### How the thickness of a film with (100) faces sets the band gap of CaH2 (Pnma)

To find the thickness of a film with (100) faces for which the band gap of CaH2 (Pnma) equals 3.144 eV within 0.006 eV, we run a series of PBE calculations in the unnamed plane-wave code. The choice is restricted to the settings 5.9, 8.9, 11.8 and 14.8 Å, since runs are possible at these values only.

The first run, at 8.9 Å, gives 3.183 eV.

This is too high, and a single run does not show which way to go, so a second run follows at 11.8 Å. It gives 3.147 eV. This is close enough to the target of 3.144 eV, within the tolerance, and the search ends after two runs.